This search covers 11 crystals of space group P4/mmm that contain nitrogen. The target is a lattice parameter a of 3.574 Å, within 0.010 Å, calculated with LDA in CP2K for one candidate at a time.

For all candidates the mean atomic mass is known in advance, as listed here.

| candidate | mean atomic mass (u) |
|---|---|
| TiVCN | 31 |
| ScInN2 | 47 |
| ZrTiN2 | 42 |
| YSc7N8 | 32 |
| LaYN2 | 64 |
| YIn7N8 | 63 |
| V2CN | 32 |
| YAlN2 | 36 |
| ScTiN2 | 30 |
| YScN2 | 40 |
| Zr3TiN4 | 47 |

For crystals of space group P4/mmm that contain nitrogen, previous results indicate that the lattice parameter a is mostly larger where the mean atomic mass is higher. Candidates are chosen accordingly.

1. For the first candidate, YAlN2, the lattice parameter a is found to be 3.214 Å.
2. The result falls short of the target, so the search turns to a higher mean atomic mass. With YIn7N8, whose mean atomic mass is 63 u, the value is 3.305 Å.
3. This is too low, so a crystal with a higher mean atomic mass is taken next: LaYN2, whose mean atomic mass is 64 u. It gives 3.568 Å.

This matches the target of 3.574 Å within the tolerance, so the search is complete.